We sought the share of N replaced by C at which the lattice parameter a of Zr7HfN8 (C2/m) reached 11.328 Å to within 0.007 Å, using PBEsol calculations in Quantum ESPRESSO. Only the settings 0, 37.5, 62.5, 75 and 100 % were accessible to the calculations.

The first run, at 100 %, gave 11.415 Å. With the first run at one end of the range and its value too high, the remaining settings all lay on one side. We ran 75 % next and obtained 11.347 Å. A straight line through the last two runs reached the target at about 68 %. The nearest available setting was 62.5 %, which gave 11.312 Å. No available setting reached the target of 11.328 Å within the tolerance. It lay between the results for the neighbouring settings 62.5 % and 75 %, of which 62.5 % was closer at 11.312 Å. Drawing a straight line between the two gave about 68 %.